## Identifying a crystal with the required density from among crystals of the Cu3Au type

We require a crystal, from 8 crystals of the Cu3Au type, whose density is 12.745 g/cm³ (tolerance 0.200 g/cm³). Each candidate is calculated in turn with GPAW at the PBEsol level.

Known values of mean atomic mass for the candidates are as follows.

```
candidate  mean atomic mass (u)
Fe3Cu                      57.8
Mg3Sn                      47.9
AlCo3                      50.9
Ag3W                      126.9
Fe3Au                      91.1
Fe3Ag                      68.9
InSn3                     117.7
ScPt3                     157.5
```

In crystals of the Cu3Au type, earlier calculations show the density tending to be higher when the mean atomic mass is higher. Candidates are chosen with this in mind.

The first calculation, for AlCo3, yields 7.641 g/cm³. This is below the target, so a crystal with a higher mean atomic mass was chosen next: InSn3, whose mean atomic mass is 117.7 u. It gives 7.489 g/cm³. The result for InSn3 moved away from the target, contrary to the rule of thumb, so the mean atomic mass is not the only factor at work. Next comes ScPt3, chosen for its higher mean atomic mass of 157.5 u because the last result was too low, and it yields 16.934 g/cm³. From the last two results, a linear estimate puts the target at a mean atomic mass of roughly 139.8 u. Among those left, Ag3W is nearest with 126.9 u. It yielded 12.757 g/cm³. The result lies within tolerance of the target of 12.745 g/cm³, so the search closes with this crystal.